At which thickness of a film with (11-20) faces does the ionisation energy of ZnSiN2 (P3m1) come to 6.16 eV, within 0.02 eV? This was determined from HSE06@PBE calculations in GPAW. Geometries were taken from a previous relaxation with PBE. The available settings are limited to 4.6, 6.2, 7.7 and 9.2 Å.

A first calculation was made at 7.7 Å, giving 6.22 eV.
As the result is too high and the direction is not yet clear from one point, 6.2 Å was tried as well. This gives 6.40 eV.
Since the last step went the wrong way, 9.2 Å was used next and gives 6.16 eV.
This falls within the tolerance, so the search is complete after three runs.